### Ta (bcc): setting the in-plane stress by adjusting the biaxial strain in the (001) plane

The aim was an in-plane stress of −1.1 GPa for Ta (bcc), within 0.2 GPa, by adjusting the biaxial strain in the (001) plane. All runs were r2SCAN calculations in the unnamed plane-wave code. Bear in mind that the only settings available for runs are -1, -0.5, +0.5 and +1 %.

A first calculation at −1 % came out at −2.1 GPa. Because more stretching needs more tensile stress, a value that is too low tells you which side of the range to search. I therefore went to −0.5 % and got −1.0 GPa. That falls within the tolerance, so no further runs were needed.